Locating the biaxial strain in the (0001) plane at which TaGaGeC (P3m1) attains a given volume per atom

The aim here is to find the biaxial strain in the (0001) plane for which TaGaGeC (P3m1) has a volume per atom of 16.997 Å³, within 0.050 Å³, using PBE calculations in GPAW. Runs are limited to -2, -1, 0, +1 and +2 %, and no intermediate settings are available.

The initial calculation at −1 % yields 17.260 Å³.

So far the value is too high. It is known that stretching a crystal usually gives it more volume. The search therefore moves to −2 %, which gives 17.007 Å³. With this, the target of 16.997 Å³ is met within the tolerance, and the search stops here.